We look for the biaxial strain in the (001) plane at which the volume per atom of ZnTe (zinc blende) equals 28.563 Å³, allowing a tolerance of 0.040 Å³. The answer comes from calculations with r2SCAN+D3(BJ) in VASP. The runs were limited to -1, 0, +1 and +2 %, and any answer has to be chosen from among these settings.

A first calculation at 0 % yields 28.058 Å³.
The value so far is too low. Since stretching a crystal usually gives it more volume, the next setting to try is +1 %, which gives 28.306 Å³.
A linear estimate from the last two results puts the target near +2.0 %. We run the closest available setting, +2 %, and obtain 28.545 Å³.
Since this lies within the tolerance, the search is finished.